Search over 8 crystals that contain iodine for a transverse speed of sound of 1.171 km/s, within 0.040 km/s. Method: PBE. Program: SIESTA 5.4.2. One candidate per run.

The mean atomic mass is known for all candidates and is given here.

| candidate | structure | mean atomic mass (u) |
|---|---|---|
| Li2IBr | P4/mmm | 55.2 |
| CsI | CsCl type | 129.9 |
| Cs2PtI6 | Fm-3m | 135.8 |
| Ti4P2IBr | P-6m2 | 57.5 |
| BaI2 | fluorite | 130.4 |
| Cs4InTl3I8 | P-3m1 | 142.2 |
| Li4IBr3 | Pm-3m | 49.3 |
| Cs4I3Cl | Im-3m | 118.5 |

For crystals that contain iodine, earlier results indicate that the transverse speed of sound is mostly lower where the mean atomic mass is higher. The search uses this to decide which candidate to try. Li4IBr3 is calculated first. It gives 2.179 km/s. Too high, so the search moves to a higher mean atomic mass. Cs4I3Cl has 118.5 u and gives 1.361 km/s. The last two results, joined by a straight line, point to a mean atomic mass of about 134.6 u. Cs2PtI6, at 135.8 u, is the closest left. It gives 1.092 km/s. A straight line through the last two points meets the target near a mean atomic mass of 130.7 u. Among those left, BaI2 is nearest with 130.4 u. Its result is 1.265 km/s. No match found. Going by the results so far and the search rule, the wanted crystal should have a mean atomic mass from 130.4 u to 135.8 u. No untried candidate has a mean atomic mass in this range. The closest result was 1.092 km/s, for Cs2PtI6.